The goal is a crystal with a density of 6.846 g/cm³, within 0.300 g/cm³, from a pool of 13 crystals that contain tantalum. Calculations with RPBE, run in VASP 6.6.1, check the candidates one by one. The following table lists the known mean atomic mass of each candidate.

\begin{tabular}{lrr}
\hline
candidate & structure & mean atomic mass (u) \\
\hline
Ta3Sb & Pm-3n & 166.2 \\
KTaO3 & cubic perovskite & 53.6 \\
LiTaO3 & R3c & 47.2 \\
TaC & rock salt & 96.5 \\
TaN & WC type & 97.5 \\
TaSi2 & P6\_422 & 79.0 \\
TaN & NiAs type & 97.5 \\
Ta2N & CdI2 type & 125.3 \\
Ta2H & C222 & 121.0 \\
TaN & P6/mmm & 97.5 \\
TaF3 & ReO3 type & 59.5 \\
TaSbSe & P4/mmm & 127.2 \\
Ta3Cu & I4/mmm & 151.6 \\
\hline
\end{tabular}

A pattern from earlier results for crystals that contain tantalum helps here: those whose mean atomic mass is higher mostly have a density that is higher.

First up is TaSi2, which gives 8.844 g/cm³. The result is too high. Aiming lower, we pick a candidate with a lower mean atomic mass, namely KTaO3 with 53.6 u, and obtain 6.658 g/cm³. This crystal meets the target, and the search stops here.